The task: find, among 12 crystals that contain sulfur, a crystal whose band gap comes within 0.06 eV of 0.97 eV. FLEUR computes one candidate after the other with WC. The atomic positions and cell shapes are relaxed beforehand with HSE06.

The following table gives the known mean atomic mass of each candidate.

| candidate | mean atomic mass (u) |
|---|---|
| Pb6Te3SeS2 (Pmmm) | 147.4 |
| Al2AgAuS4 (I-4) | 60.9 |
| ScInS2 (P6_3/mmc) | 56.0 |
| AuIrS2 (R-3m) | 113.3 |
| SnS2 (Fd-3m) | 60.9 |
| AgGaS2 (P3m1) | 60.4 |
| MgCdS2 (P-4m2) | 50.2 |
| Sc2CuAgS4 (I-4) | 48.7 |
| GeS2 (I-42d) | 45.6 |
| ScAgS2 (I-42d) | 54.2 |
| AlCuS2 (P6_3/mmc) | 38.7 |
| SnS (Pnma) | 75.4 |

In earlier results for crystals that contain sulfur, candidates whose mean atomic mass is higher mostly have a band gap that is smaller. This guides which one the search tries. The first candidate is GeS2, and its band gap comes out at 2.60 eV. That is too high, so we pick a crystal with a higher mean atomic mass: AuIrS2, with 113.3 u. It gives 0.94 eV. The result meets the target of 0.97 eV, so this crystal is the answer.